This page records a search among 13 crystals that contain cadmium for a band gap of 1.126 eV (tolerance 0.090 eV). Each candidate was calculated individually with LDA as implemented in SIESTA.

The following table lists the mean nearest-neighbour distance of each candidate, taken from earlier calculations.

| candidate | mean nearest-neighbour distance (Å) |
|---|---|
| CdAu2SiTe4 (I-42m) | 2.6165 |
| CdGeSe (P3m1) | 2.7630 |
| Cd5Te4Se (I-4) | 2.7106 |
| AlCd2AgTe4 (I-42m) | 2.6762 |
| CdHgSeS (P222_1) | 2.5490 |
| Cd6Te4SeS (Cm) | 2.6542 |
| In2CdTe4 (I-4) | 2.7965 |
| MgZn2CdO4 (R3m) | 1.9670 |
| ZnCdW2O8 (P2) | 1.8803 |
| CdHgS2 (P6_3mc) | 2.5162 |
| CdCN2 (R-3m) | 1.5203 |
| Cd3Br4F2 (I4/mmm) | 2.3899 |
| Mg2ZnCdS3O (Pm) | 2.1695 |

Earlier results for crystals that contain cadmium show that those with a larger mean nearest-neighbour distance mostly have a smaller band gap. This tendency guides the choice of the next candidate. For CdHgS2, the first candidate, the calculated band gap is 0.296 eV. The next candidate is Mg2ZnCdS3O, selected for its smaller mean nearest-neighbour distance of 2.1695 Å, since the previous value was too low. Its result is 1.188 eV. The result falls within the tolerance, so this crystal is the one that was looked for, and the search ends after two runs.